The question is which strain along [001] under uniaxial stress brings the volume per atom of TiNi2PtSi4 (Pm) to 13.676 Å³ within 0.006 Å³. It is answered by runs with r2SCAN in VASP. Runs are possible only at -3, -2, -1 and 0 %.

The first run, at 0 %, gives 13.753 Å³. So far the value is too high. It is known that stretching a crystal usually gives it more volume. This points to -1 % as the next setting. The result is 13.713 Å³. Joined by a straight line, the last two runs reach the target at about -1.9 %. So the next run is at -2 %, the nearest setting available. It gives 13.676 Å³. The result is close enough to the target. No further runs are needed.